# Tuning the ionisation energy of VTeSe (single layer): a search over biaxial strain in its plane

The aim is to find the biaxial strain in its plane at which the ionisation energy of VTeSe (single layer) reaches 5.132 eV, to within 0.006 eV. This is determined from calculations with AM05 in SIESTA. All structures used here had previously been relaxed with PBE. The settings open to calculation are limited to -0.5, 0, +0.5 and +1 %.

A first run at 0 % yields 5.177 eV. The value is above the target. One run alone does not indicate the direction, so a second is made at +0.5 %, giving 5.218 eV. On a linear estimate from the two latest runs, the target lies near -0.55 %. The nearest setting is -0.5 %, giving 5.133 eV. As this is within the tolerance around the target, the search ends.